At which biaxial strain in the (001) plane does the density of AlIn3As2P2 (Pmm2) come to 4.53 g/cm³, within 0.01 g/cm³? We answer this with calculations using PET-OMat-S in UPET. Calculations were possible only at -3, -1.5, 0, +1.5 and +3 %.

We start at 0 %, which gives 4.59 g/cm³. The value so far is too high. Since stretching a crystal usually lowers its density, the next setting should lie on the side that corrects this, so we try +1.5 %, which gives 4.53 g/cm³. The result is within the tolerance, so the search is complete after two runs in total.